Adjusting pressure to bring NaCNO (R3m) to a target lattice parameter a

For NaCNO (R3m) I look for the pressure that brings the lattice parameter a to 3.36 Å, give or take 0.02 Å, using PBEsol in VASP. I can only run the calculations at 0, 2.5, 5, 7.5 and 10 GPa.

First run at 0 GPa: 3.61 Å. The last result is too high, and pressure usually shortens the lattice parameters. I therefore chose 2.5 GPa as the next setting. Result: 3.46 Å. A straight line through the last two runs reaches the target at about 4.2 GPa. The nearest available setting is 5 GPa, which gives 3.36 Å. That is within the tolerance, so I stop here after three runs.